A search is made among 14 crystals of four elements for a band gap of 3.003 eV, within 0.200 eV. One candidate at a time is calculated, with HSE06@PBE in GPAW. Relaxation of the structures was done earlier, with PBE, a different method. For guidance, the already known mean atomic mass of every candidate is tabulated below.

\begin{tabular}{lrr}
\hline
candidate & structure & mean atomic mass (u) \\
\hline
Li2TaPO6 & R3 & 32 \\
MgPbSeS & P3m1 & 86 \\
Al2GaSb2As & P3m1 & 74 \\
LaGa2BiO6 & P4/mmm & 58 \\
GaInP6O18 & P1 & 25 \\
Hf2SiSnO8 & P2 & 53 \\
LaLuTl2S4 & C2/m & 106 \\
AlGa3As3P & Cm & 61 \\
SrCaBrCl3 & R3m & 52 \\
YAlGaN3 & Imm2 & 38 \\
ZrTa2HgO8 & Cm & 65 \\
YGa2InO6 & R3 & 44 \\
KNaBr2F8 & I422 & 31 \\
TaAlSn2O6 & P4/mmm & 54 \\
\hline
\end{tabular}

Previous results for crystals of four elements indicate that a higher mean atomic mass mostly comes with a smaller band gap. Candidates were chosen with this in mind. First candidate: GaInP6O18. Result: 6.477 eV. Above target, so the next candidate has a higher mean atomic mass: ZrTa2HgO8 at 65 u, giving 3.259 eV. A linear estimate from the last two results places the target near a mean atomic mass of 68 u. The closest remaining candidate, Al2GaSb2As at 74 u, gives 0.754 eV. No crystal was found after three runs. A mean atomic mass between 65 u and 74 u is indicated by the results and by the rule that guided the search. No untried candidate lies in this interval. The nearest value obtained was 3.259 eV, for ZrTa2HgO8.